Thickness of a film with (0001) faces and the mean nearest-neighbour distance of TaSi2 (P6_222)

This part of the data set records a search for the thickness of a film with (0001) faces that brings the mean nearest-neighbour distance of TaSi2 (P6_222) to 2.6150 Å, to within 0.0020 Å, using calculations with SevenNet-l3i5 in SevenNet. Runs can be carried out at 4.4, 6.6, 8.8 and 11 Å and at no other settings.

The first run, at 8.8 Å, gives 2.5979 Å. This is too low, and a single run does not show which way to move, so a second run is made at 11 Å, which gives 2.5968 Å. The result moved in the wrong direction, so the next calculation is placed on the opposite side, at 6.6 Å. It gives 2.6148 Å. With this the search was complete, since the result is within the tolerance.